We search 9 crystals of two elements for one with a maximum zone-centre phonon frequency without LO shift of 401.4 cm⁻¹, allowing 10.0 cm⁻¹ either way. Each candidate is calculated on its own, with vdW-DF-cx in SIESTA 5.4.2. Here is the mean nearest-neighbour distance for each candidate, as found in earlier calculations:

| candidate | mean nearest-neighbour distance (Å) |
|---|---|
| NaPb3 (Cu3Au type) | 3.462 |
| Ga2Pt (antifluorite) | 2.590 |
| LaIn3 (Cu3Au type) | 3.346 |
| GaP (zinc blende) | 2.383 |
| K2S (antifluorite) | 3.204 |
| CoCl2 (CdI2 type) | 2.391 |
| CuSn (NiAs type) | 2.609 |
| GaRu (CsCl type) | 2.609 |
| WS3 (P6/mmm) | 2.336 |

Earlier results tell us something useful about crystals of two elements: when the mean nearest-neighbour distance is larger, the maximum zone-centre phonon frequency without LO shift is mostly lower. This guides which candidate we pick.

The first candidate is NaPb3, which gives 142.3 cm⁻¹. Since the result is too low, the next candidate should have a smaller mean nearest-neighbour distance. We take CoCl2 (2.391 Å) and get 267.6 cm⁻¹. That is too low, so next we try a crystal with a smaller mean nearest-neighbour distance: WS3, whose mean nearest-neighbour distance is 2.336 Å. It gives 466.6 cm⁻¹. We are above the target, which points to a larger mean nearest-neighbour distance. The next candidate is GaP, with a mean nearest-neighbour distance of 2.383 Å, and it gives 351.8 cm⁻¹. This search ends without finding the crystal we wanted. According to the results so far and the rule we used to choose candidates, its mean nearest-neighbour distance should lie between 2.336 Å and 2.383 Å. None of the untried candidates has a mean nearest-neighbour distance in that range. Over all four runs, the closest result was the one for GaP, at 351.8 cm⁻¹.